This experiment determines, with PBE+D3(BJ) in VASP 6.6.1, the pressure at which AlB3N4 (Imm2) has a volume per atom within 0.02 Å³ of 9.70 Å³. The available settings are limited to 0, 0.5, 1, 1.5 and 2 GPa, and each run uses one of these.

First setting: 0 GPa. Result: 9.84 Å³. At this stage the result is too high, and pressure lowers the volume per atom. Setting 0.5 GPa is therefore run next. It gives 9.70 Å³. That lies within the tolerance, and no further runs are needed.